At which pressure does the density of CuPd (CsCl type) come to 10.615 g/cm³? The tolerance is 0.040 g/cm³. Runs are done with r2SCAN in VASP 6.6.1. The available settings are 0, 4, 8, 12 and 16 GPa. No others can be run.

The search starts at 12 GPa, which gives 11.270 g/cm³.

Current value: too high. Since pressure raises the density, the search moves toward 8 GPa. The run at 8 GPa gives 11.070 g/cm³.

By a straight line through the last two results, the target lies near -1.1 GPa. 0 GPa is the closest setting available. It yields 10.622 g/cm³.

This lies within the tolerance. The search ends.